### Searching among crystals that contain sulfur for a prescribed elastic constant C33

Which of 8 crystals that contain sulfur has an elastic constant C33 of 177.05 GPa, within 5.00 GPa? We calculate the elastic constant C33 one candidate at a time with MACE-MPA-0 in MACE.

Previous calculations provide the following values of volume per atom for the candidates:

```
candidate	volume per atom (Å³)
RbPt2S3 (R-3m)	25.314
SrMnS3 (P6_3mc)	20.786
ZrSn3S8 (R-3m)	24.154
Nb2S5 (I4/mmm)	35.282
NbS (I4_1md)	15.523
Na6S5O (P3)	22.652
MnIn2AgS4 (I-42m)	24.959
LaGdSO2 (P3m1)	18.638
```

The choice of the next candidate follows a trend seen in earlier results for crystals that contain sulfur: a larger volume per atom mostly accompanies a lower elastic constant C33.

Starting with ZrSn3S8, we obtain an elastic constant C33 of 76.38 GPa. The result falls short of the target. We turn to LaGdSO2, whose volume per atom is smaller at 18.638 Å³, and obtain 178.15 GPa. No further candidates need to be examined, since this crystal meets the tolerance.